The aim is to find the share of Cd replaced by Ag at which the lattice parameter c of Cd4Te2SeS (Pmm2) reaches 6.15 Å, within 0.01 Å. Calculations with LDA in VASP 6.6.1 are used to answer this. Calculations are available only at the settings 0, 6.25, 12.5 and 25 %.

The search begins at 0 %, where the result is 6.13 Å. The result of the first run, made at an end of the range, is too low. Only settings on one side are left, and 12.5 % comes next, giving 6.30 Å. With the target between the values found at 0 % and 12.5 %, the next setting is 6.25 %, between these two. The result is 6.15 Å. This is close enough to the target of 6.15 Å, and the search stops.